## GaIn3P4 (P-4m2): finding the right biaxial strain in the (001) plane for a target volume per atom

Take GaIn3P4 (P-4m2). Which biaxial strain in the (001) plane gives it a volume per atom of 24.31 Å³, to within 0.03 Å³? We'll find out by running MACE-MPA-0+D3(BJ) in MACE. Runs are possible at -1.6, -0.8, 0, +0.8 and +1.6 %. That's the full list.

At 0 %, the result is 24.49 Å³. That's our starting point. So far the value is too high. We know that stretching a crystal usually gives it more volume. So the next setting is -1.6 %. It gives 24.15 Å³. The straight line through the last two results reaches the target near -0.85 %. So next is -0.8 %, the closest we have. That gives 24.32 Å³. That is within the tolerance. We stop here.